The goal is a crystal with a density of 8.46 g/cm³. A deviation of up to 0.10 g/cm³ is accepted. There are 13 crystals that contain indium to choose from. We calculate them one by one with PBE in GPAW 26.7.0. The mean atomic mass of each candidate is already known. The table lists it.

```
candidate    structure  mean atomic mass (u)
AlIn3Sb4         P-4m2                 107.3
Ga2InBiAs2        P3m1                 102.2
VInAg2O5          P4mm                  51.3
GaInSbAs        P222_1                  95.3
In4Au             Ccce                 131.2
In3BiAsP            Pm                 109.9
Al3In       Cu3Au type                  48.9
CuInS2            R-3m                  60.6
BaSrIn6          Fm-3m                 114.2
In3Cu           P4/mmm                 102.0
In3AsPN           P3m1                  77.4
InBPN              R3m                  42.7
Ga2InSbAs2        P3m1                  87.6
```

The choice follows a trend seen in earlier results for crystals that contain indium. Those with a higher mean atomic mass mostly have a higher density.

We start with BaSrIn6. The calculated density is 6.28 g/cm³. Too low. The next candidate should have a higher mean atomic mass. In4Au, at 131.2 u, gives 8.47 g/cm³. In4Au gives 8.47 g/cm³, which meets the target of 8.46 g/cm³.